For AlGaAsP (P3m1), the biaxial strain in the (0001) plane is sought at which the in-plane stress comes to −0.94 GPa, with a tolerance of 0.20 GPa. The runs are PBEsol calculations performed in VASP. The set of settings at which runs are possible is limited to -1, -0.5, +0.5 and +1 %.

At +0.5 %, the first calculation yields 0.88 GPa. The current value is too high. It is known that more stretching needs more tensile stress. The search therefore moves to −0.5 %, which yields −0.91 GPa. The target, −0.94 GPa, is thus reached within the tolerance after two runs.